**The biaxial strain in the (110) plane required for a prescribed density in InCuSe2 (I-42d)**

This search targets a density of 5.70 g/cm³ (within 0.01 g/cm³) for InCuSe2 (I-42d) by varying the biaxial strain in the (110) plane. All runs use PBEsol in the unnamed code. I could only run calculations at 0, +0.8, +1.6 and +2.4 %, so the answer is restricted to these settings.

I begin at +2.4 %, where I find 5.65 g/cm³.

At this point my result was too low. It is known that stretching a crystal usually lowers its density, so the next setting I chose was +0.8 %, and it yielded 5.75 g/cm³.

The last two runs, joined by a straight line, put the target at roughly +1.60 %. At +1.6 %, the nearest available setting, I find 5.70 g/cm³.

The run at +1.6 % gives 5.70 g/cm³ and thus meets the target. In total, I needed three runs.